The aim is to find, among 9 crystals of space group C2/m that contain molybdenum, one with a mean nearest-neighbour distance of 2.73 Å to within 0.03 Å. Candidates are calculated one after another using PBE in Quantum ESPRESSO 7.5. Known values of the mean atomic mass for all candidates appear in the table below.

| candidate | mean atomic mass (u) |
|---|---|
| HfIrMo2O8 | 58 |
| Ni2WMo2 | 99 |
| WMoN2 | 77 |
| MoP2 | 53 |
| WMo6 | 109 |
| WMo4 | 114 |
| Ni4ReMo | 86 |
| Mo6C5 | 58 |
| HfMo2N3 | 69 |

For crystals of space group C2/m that contain molybdenum, earlier results indicate that the mean nearest-neighbour distance is mostly larger where the mean atomic mass is higher. This trend guides the choice. Calculation begins with Ni4ReMo, which gives 2.54 Å. Because the last result is too low, Ni2WMo2 is chosen next for its higher mean atomic mass, 99 u. It yields 2.60 Å. The value is below the target. Moving to a higher mean atomic mass, the search turns to WMo6 (109 u), which gives 2.74 Å. That crystal meets the target of 2.73 Å, and the search stops here.